## Picking from crystals that contain lithium a crystal with the right mean nearest-neighbour distance

The question was which of 9 crystals that contain lithium has a mean nearest-neighbour distance of 2.688 Å, to within 0.020 Å. I calculated the mean nearest-neighbour distance for one candidate at a time with r2SCAN+rVV10 in the unnamed plane-wave code.

We already have the mean atomic mass for all of them, as listed here.

```
candidate            mean atomic mass (u)
Li6MnCl8 (Fm-3m)                       25
CsLiCdF4 (P4/mmm)                      47
Sr2LiReO6 (P4/mmm)                     46
LiBiBr2Cl2 (Cmmm)                      74
SrLi2Nb2O7 (I4/mmm)                    33
LiAg3O2 (Ibam)                         60
LiMn2O3 (C2/c)                         27
Li2Nb2ZnO7 (I4/mmm)                    31
LiH3CO3 (Pna2_1)                        9
```

Within crystals that contain lithium, earlier results point to a larger mean nearest-neighbour distance for those with a higher mean atomic mass in most cases, so I used that as a guide.

Li6MnCl8 was calculated first and gave a mean nearest-neighbour distance of 2.533 Å. With the result too low, I turned to SrLi2Nb2O7, which has a higher mean atomic mass (33 u), and obtained 2.026 Å. SrLi2Nb2O7 went the wrong way, contrary to the rule of thumb, which shows that the mean atomic mass is not the whole story. Since the result is below the target, I picked LiAg3O2, whose mean atomic mass is higher, at 60 u. It came out at 2.058 Å. Being below the target, this pointed towards a higher mean atomic mass, so I took LiBiBr2Cl2 next, with a mean atomic mass of 74 u, and got 2.689 Å. This crystal fits the target, so no further candidates needed checking.